To answer at which biaxial strain in the (001) plane the density of ZnCdTe2 (Cm) reaches 5.794 g/cm³ within 0.020 g/cm³, runs with PBEsol in VASP 6.6.1 are carried out. Only the settings -3, -1.5, 0, +1.5 and +3 % were available for the runs.

With +3 % as the first setting, the result is 5.646 g/cm³. It is known that stretching a crystal usually lowers its density. With the present value too low, the next run therefore uses +1.5 %, which yields 5.721 g/cm³. A straight line through the last two runs reaches the target at about 0.0 %. The nearest available setting is 0 %, and it gives 5.802 g/cm³. The tolerance is satisfied at this point, which concludes the search.